The aim was to find the strain along [11-20] under uniaxial stress at which the mean nearest-neighbour distance of AlB5N6 (R32) reached 1.477 Å, within 0.001 Å. This was determined by calculations with MACE-MPA-0+D3(BJ) in MACE. The calculations were restricted to -0.8, 0, +0.8 and +1.6 %, and no other settings were available.

The initial setting was 0 %, for which 1.482 Å was obtained.

The current value was too high, and because stretching a crystal usually moves its atoms apart, the search turned to the side this implied. At -0.8 % the result was 1.477 Å. The value was within the tolerance, so the search concluded after two runs.